Tuning the band gap of AlGaIn2O6 (R3) by strain along [0001] under uniaxial stress

At which strain along [0001] under uniaxial stress does the band gap of AlGaIn2O6 (R3) reach 1.826 eV, within 0.006 eV? This is determined by calculations with PBE in ABINIT. Runs are possible only at the following settings: 0, +0.75, +1.5 and +2.25 %.

A first run at 0 % gives 1.935 eV. +0.75 % was chosen next, because the first run, made at one end of the range, had given a value that was too high and left settings on only one side. It gave 1.903 eV. By a straight line through the two latest results, the target lies at about +2.55 %. The run at +2.25 %, nearest to it, gives 1.823 eV. The value is within the tolerance, and the search was stopped here, after three runs.